## Matching a wanted volume per atom for Cu2SeS (P-6m2) by adjusting the pressure

We want the pressure at which Cu2SeS (P-6m2) has a volume per atom of 16.8 Å³, to within 0.1 Å³. The runs use PBE in GPAW. The available settings are 0, 3, 6, 9 and 12 GPa. There are no runs at any other setting.

First run, at 3 GPa: 18.4 Å³. The value so far is too high. Since pressure lowers the volume per atom, the next setting to try is 6 GPa, on the side that this points to. It gives 17.8 Å³. A straight line through the last two runs reaches the target at about 11.0 GPa. The nearest available setting is 12 GPa, which gives 16.8 Å³. So 12 GPa is the answer, with 16.8 Å³. We needed three runs.